This workflow searches 9 crystals of space group P-3m1 for a shear modulus of 21.6 GPa, accepting results within 4.0 GPa. Each candidate is calculated in turn with MACE-MPA-0 in MACE 0.3.16.

Earlier calculations give the following values of mean nearest-neighbour distance for the candidates.

```
candidate   mean nearest-neighbour distance (Å)
HfWN2                                    2.2295
Ba3Nb2SnO9                               2.2097
FeNi4Pd                                  2.5290
Sc5AlN6                                  2.2142
LaSc2N3                                  2.3540
Cu3AuSn4                                 2.6522
CaSi2Ge2                                 2.6007
ZrHfVN3                                  2.1928
Y2InN3                                   2.4149
```

The choice of candidate is guided by earlier results for crystals of space group P-3m1: in these, the mean nearest-neighbour distance and shear modulus mostly move in opposite directions, so a larger mean nearest-neighbour distance points to a lower shear modulus.

1. First, FeNi4Pd is calculated, giving 78.7 GPa.
2. Since the value is too high, Cu3AuSn4 is tried next because of its larger mean nearest-neighbour distance of 2.6522 Å. Its result is 22.0 GPa.

As this falls within the tolerance, the search ends with this crystal after two runs.